The question is which of 15 crystals of space group Immm has a volume per atom of 16.61 Å³, within 1.00 Å³. Candidates were calculated one after another with PBEsol using VASP. The mean atomic mass of each candidate is already known and is listed below.

```
candidate	mean atomic mass (u)
K	39
Al2GaN3	28
Sn	119
Mg	24
MgBH5	6
LiF	13
Ni5Si2	50
ScAl2As3	54
Al	27
Be2BiSb2	94
LiSiI5	96
B2BiSb3	99
AlGa2P3	43
PdGe2S3	58
Ba2BiSb2	145
```

Earlier results for crystals of space group Immm show that those with a higher mean atomic mass mostly have a larger volume per atom. This relation was used to guide the choice of candidates. A value of 38.60 Å³ was obtained for the first candidate, LiSiI5. Too high a result led to the choice of a crystal with a lower mean atomic mass, namely AlGa2P3 (43 u), which yielded 16.36 Å³. Since the result corresponds to the target of 16.61 Å³, this crystal was taken as the one sought.